This memo covers a search through 12 crystals of space group Pm for a band gap of 2.184 eV, with a tolerance of 0.100 eV. I run r2SCAN+D4 calculations in the unnamed code on one candidate at a time. For each candidate, the volume per atom is known from earlier calculations:

| candidate | volume per atom (Å³) |
|---|---|
| In4TeSe2S | 30.8 |
| Bi4SeS5 | 26.9 |
| Zn8TeSe3S4 | 21.5 |
| MgZnCd2S4 | 22.9 |
| In4Se3S | 29.0 |
| MgZnCd2Te4 | 32.7 |
| Bi4Se5S | 28.9 |
| Cd8TeSe3S4 | 27.5 |
| Zn4Cd4TeSe3S4 | 24.4 |
| BiSbP2O8 | 13.4 |
| BiSbAsPO8 | 14.0 |
| BiSbAs2O8 | 14.6 |

Earlier results for crystals of space group Pm show that those with a larger volume per atom mostly have a smaller band gap. This relation guides the choice among the candidates. Starting with BiSbAsPO8, I obtain a band gap of 3.994 eV. Since the result is above the target, I picked a crystal with a larger volume per atom: MgZnCd2S4, at 22.9 Å³. It gives 2.253 eV. This is the crystal I was looking for, so the search ends here.